The aim of this part was to find the isotropic strain at which the shortest interatomic distance of BN (wurtzite) reached 1.551 Å, within 0.002 Å. To answer this, calculations were run with PBEsol in the unnamed code. We were able to run the calculations at -3, -2.4, -1.8, -1.2, -0.6 and 0 % and at no other settings.

I started at 0 %, which gave 1.559 Å. At this point the value was too high. From physics, stretching the lattice lengthens the bonds. Following this, -1.2 % was run next and gave 1.541 Å.

A linear estimate from the last two runs put the target at about -0.53 %. The closest setting available was -0.6 %, and the run there gave 1.550 Å. As this was close enough to 1.551 Å, the search was finished.